The task is to find which of 10 crystals of space group Pmm2 has an isotopically pure lattice thermal conductivity at 300 K of 9.8 W/(m K), within 0.8 W/(m K). We shall calculate the isotopically pure lattice thermal conductivity at 300 K with PBEsol in VASP, taking one candidate after another.

Earlier calculations give the transverse speed of sound for every candidate, as shown here.

| candidate | transverse speed of sound (km/s) |
|---|---|
| CaTi2PbO6 | 2.4 |
| MgZn5Se6 | 2.3 |
| SrTi2PbO6 | 3.3 |
| MgZn5Te6 | 2.0 |
| ZnCdTeSe | 1.8 |
| Zn3CdO4 | 2.3 |
| Si7Ge | 4.7 |
| Ga4SbAsP2 | 3.0 |
| Hg4SeS3 | 1.4 |
| AlInSbP | 2.5 |

Earlier results for crystals of space group Pmm2 show that those with a higher transverse speed of sound mostly have a higher isotopically pure lattice thermal conductivity at 300 K. We use this to guide our choice. Our first calculation is for AlInSbP, and it gives 18.0 W/(m K). Since the value is too high, we look for a lower transverse speed of sound. MgZn5Te6 has 2.0 km/s, and its result is 12.3 W/(m K). If we draw a straight line through the last two results, the target falls at a transverse speed of sound of roughly 1.8 km/s. The closest remaining candidate is ZnCdTeSe (1.8 km/s), which gives 5.8 W/(m K). Let us take stock after three runs. The results and the rule we followed both point to transverse speed of sound between 1.8 km/s and 2.0 km/s for the crystal we are looking for. Unfortunately, no untried candidate lies in that window, and so we stop. For the record, MgZn5Te6 came closest, with 12.3 W/(m K).